The goal is a crystal with a density of 10.54 g/cm³, within 0.30 g/cm³, from a pool of 13 crystals that contain tantalum. Calculations with PBEsol, run in GPAW, check the candidates one by one. We already have the mean atomic mass of each crystal, as listed here.

```
candidate   structure  mean atomic mass (u)
TaW4C5          P-6m2                  97.6
TaInO2          P-6m2                  81.9
TiTaAl2        P4/mmm                  70.7
TaW2Mo           Ama2                 161.1
TaMo3CN            Cm                  82.5
Ti2TaAl2W3         C2                 110.3
Ta3Si4Ge2        Fmm2                  88.9
HfTaN2         P4/mmm                  96.9
Hf2Ta2NbC5       Imm2                  87.2
TaSiC2          P-4m2                  58.3
TaNb5N6           P-6                  60.8
TaC            P6_3mc                  96.5
YTaW2Mo2         Imm2                 138.2
```

A pattern from earlier results for crystals that contain tantalum helps here: those whose mean atomic mass is higher mostly have a density that is higher.

The search starts with TaMo3CN, whose density turns out to be 11.10 g/cm³. The value is above the target, so the next choice is TiTaAl2, with a lower mean atomic mass of 70.7 u, and it gives 7.33 g/cm³. The last two results, taken along a straight line, suggest a mean atomic mass of about 80.7 u. Among the remaining candidates, TaInO2 with 81.9 u lies closest. Its result is 9.97 g/cm³. Across three runs, the results and the guiding rule narrowed the likely mean atomic mass of the wanted crystal to between 81.9 u and 82.5 u. Yet the list of untried candidates holds none in that range. The search therefore closes with TaMo3CN as the closest result, at 11.10 g/cm³.